# A search over pressure for a target density in RuO2 (rutile)

For RuO2 (rutile), we look for the pressure that gives a density of 7.15 g/cm³, accepting a deviation of 0.01 g/cm³. The runs are done with Quantum ESPRESSO 7.5 at the PBEsol level. Each run must use one of the settings 0, 1.5, 3 and 4.5 GPa. Other settings are not available.

We begin with 3 GPa, which yields 7.23 g/cm³.

Known from physics: pressure raises the density. With the current value too high, the search moves to 0 GPa and obtains 7.16 g/cm³.

This lies within the tolerance around the target of 7.15 g/cm³, so the search ends after two runs.